Which of 12 crystals that contain lead has a maximum zone-centre phonon frequency without LO shift of 286 cm⁻¹, within 40 cm⁻¹? The maximum zone-centre phonon frequency without LO shift is calculated with PBEsol in VASP, one candidate at a time. Earlier calculations give the volume per atom of each candidate:

\begin{tabular}{lrr}
\hline
candidate & structure & volume per atom (Å³) \\
\hline
SnPb3 & C2/m & 29.20 \\
Au3Pb & Fm-3m & 19.63 \\
PbBiClO2 & Cmcm & 19.14 \\
SrLi2PbH6 & P4/mmm & 10.48 \\
CaPbC2O6 & R-3 & 13.33 \\
TaPbSe2 & P-6m2 & 23.74 \\
GePbO2 & Cmc2\_1 & 15.93 \\
LuPd2Pb & Heusler & 18.94 \\
PbBrF & P4/nmm & 21.59 \\
GePb & zinc blende & 31.97 \\
CaWPb2O6 & Fm-3m & 14.15 \\
Pb4TeSe2S & P4/mmm & 29.09 \\
\hline
\end{tabular}

Earlier results for crystals that contain lead show that those with a larger volume per atom mostly have lower values of maximum zone-centre phonon frequency without LO shift. This guides the choice.

The search starts with SrLi2PbH6: 1200 cm⁻¹.

This is more than the target, which points toward a larger volume per atom. TaPbSe2, with 23.74 Å³, gives 280 cm⁻¹.

Being close enough to 286 cm⁻¹, this crystal ends the search.